**Finding the shear strain between [100] and [001] at which Al5Ni3CuRu (P4mm) reaches a target mean nearest-neighbour distance**

At which shear strain between [100] and [001] does the mean nearest-neighbour distance of Al5Ni3CuRu (P4mm) reach 2.5173 Å, within 0.0010 Å? This question is answered by calculations with rev-vdW-DF2 in CP2K. The setup permits calculations at 0, +1.2, +2.4 and +3.6 %, and no other values can be chosen.

The first run, at 0 %, gives 2.5267 Å. An initial value above the target, obtained at the limit of the range, left settings on only one side to try. Next was +2.4 %: 2.5082 Å. According to a straight line through the last two points, the target lies at roughly +1.2 %. At +1.2 %, the nearest available setting, the value is 2.5175 Å. The result falls within the tolerance, and the search stops after three runs.